**Pressure as a control parameter for the lattice parameter c of MgSn5O6 (Pm)**

Calculations with r2SCAN+D3(BJ) in VASP are used to locate the pressure at which MgSn5O6 (Pm) has a lattice parameter c of 11.609 Å, within 0.060 Å. Calculations are available only at 0, 2.5, 5 and 7.5 GPa.

Beginning at 5 GPa, the calculation returns 11.237 Å.

So far the value is too low. It is known that pressure usually shortens the lattice parameters. The next run accordingly used 2.5 GPa and obtained 11.590 Å. With this result inside the tolerance, the search is complete.